Reaching a wanted Fermi velocity in Pt (fcc) by adjusting the pressure

Our aim is to find the pressure at which Pt (fcc) has a Fermi velocity of 4.46 ×10⁵ m/s, within 0.01 ×10⁵ m/s. To this end we carry out a series of revTPSS calculations in VASP. The only settings at which we can run the calculation are 0, 1.5, 3, 4.5 and 6 GPa.

We begin at 0 GPa, where the calculation yields 4.37 ×10⁵ m/s. A value that is too low at an end of the range tells us which way to go, since settings exist on one side only. The next step is 1.5 GPa, and this run gives 4.40 ×10⁵ m/s.

The straight line through the two most recent runs crosses the target at about 4.5 GPa. Taking the closest available setting, 4.5 GPa, we find 4.46 ×10⁵ m/s. This meets the target of 4.46 ×10⁵ m/s within the tolerance, which brings the search to an end.